In this protocol the elastic constant C33 of 10 crystals that contain germanium is calculated one crystal after the other with SevenNet-l3i5 in SevenNet until one of them reaches 345.36 GPa within 10.00 GPa.

For each candidate, the volume per atom is already known from previous calculations, as the table shows.

| candidate | structure | volume per atom (Å³) |
|---|---|---|
| LaTaGe2O8 | I-4m2 | 12.97 |
| FeRhGe | P-62m | 14.45 |
| Ca6GeSnO2 | P4/mmm | 22.06 |
| GeO2 | P4_12_12 | 15.81 |
| PdIrGe | P4/nmm | 16.20 |
| K2Ge2CS | P3m1 | 21.49 |
| Ta3Co3SiGe2 | P-6 | 13.98 |
| NiPt2IrGe2 | P-4m2 | 14.91 |
| ZnRu2Ge | P4/mmm | 14.11 |
| Si2Ge3Pb | I-4m2 | 25.31 |

The choice of candidate follows a trend seen in earlier results for crystals that contain germanium: where the volume per atom is larger, the elastic constant C33 is mostly lower.

The search starts with FeRhGe, whose elastic constant C33 is calculated to be 178.46 GPa. Since the result lies below the target, we turn to a crystal with a smaller volume per atom, namely LaTaGe2O8 at 12.97 Å³. It gives 372.78 GPa. The straight line through the last two results hits the target near 13.18 Å³ in volume per atom. Of the crystals left, Ta3Co3SiGe2 is nearest, with 13.98 Å³. It comes out at 235.39 GPa. With the target set at 345.36 GPa, the computed values and the rule behind the search indicate that the crystal sought should have a volume per atom somewhere between 12.97 Å³ and 13.98 Å³. None of the untried candidates lies in that range, so the search ends after three runs. The result that came nearest was 372.78 GPa, obtained for LaTaGe2O8.